The aim was to find the share of Te replaced by Se at which the lattice parameter c of Cd2Pb3Te5 (C2/m) reached 9.37 Å, within 0.03 Å. Calculations with PBEsol in GPAW 26.7.0 were used. Runs were possible only at 0, 20, 60, 80 and 100 %.

A first calculation at 60 % returned 9.50 Å.

One run above the target left the direction open, so the next was made at 0 %. It gave 9.82 Å.

From a straight line through the last two points, the target lay at about 84 %. A run at the nearest available setting, 80 %, returned 9.38 Å.

The result fell inside the tolerance, so no further runs were made. The search took three runs.